The task is to find the share of Al replaced by Ga at which Al3InO6 (R3) has a formation energy of -1.704 eV/atom. A result within 0.040 eV/atom counts. We use PBE in VASP. Runs are possible at 0, 33.3, 66.7 and 100 %, and at no other setting.

Our starting point is 66.7 %. There the value is -2.017 eV/atom. We are too low, and one point says nothing about the slope. Next we run at 33.3 %, and get -2.297 eV/atom.

The last step went the wrong way. So we go to the other side, to 100 %. It gives -1.727 eV/atom. That is within the tolerance, so the search ends.